The task is to find, among 14 crystals of space group F-43m that contain platinum, one with an elastic constant C12 of 127.21 GPa, give or take 5.00 GPa. Each candidate is calculated in turn with PET-OMAD-S in UPET 0.3.1. Each candidate's formation energy is already known from past calculations. The table gathers them in one place.

| candidate | formation energy (eV/atom) |
|---|---|
| Li2InPt | -0.5548 |
| LiGaAuPt | -0.4654 |
| Li2GaPt | -0.6389 |
| AlAgPtRu | -0.1454 |
| TiAgPtRu | -0.1990 |
| LiPtRhBi | -0.2311 |
| LiMgPtSn | -0.6850 |
| Li2CdPt | -0.4215 |
| TaAgPtRu | -0.0954 |
| LiGaCdPt | -0.4982 |
| LiAgPtSn | -0.4302 |
| MgGaAgPt | -0.3566 |
| Li2PtSb | -0.6745 |
| LiGaInPt | -0.5393 |

The choice of candidates draws on a trend seen in crystals of space group F-43m that contain platinum. There, a higher formation energy mostly goes with a higher elastic constant C12. The first calculation is for Li2CdPt. It yields 73.12 GPa. The result falls short. We turn to a crystal with a higher formation energy: LiPtRhBi, at -0.2311 eV/atom. Its result is 164.54 GPa. By a linear estimate, the target sits at a formation energy of about -0.3088 eV/atom. The best match left is MgGaAgPt, whose formation energy is -0.3566 eV/atom. The calculation gives 125.37 GPa. The result for MgGaAgPt is 125.37 GPa, which meets the target of 127.21 GPa. The search needed three runs.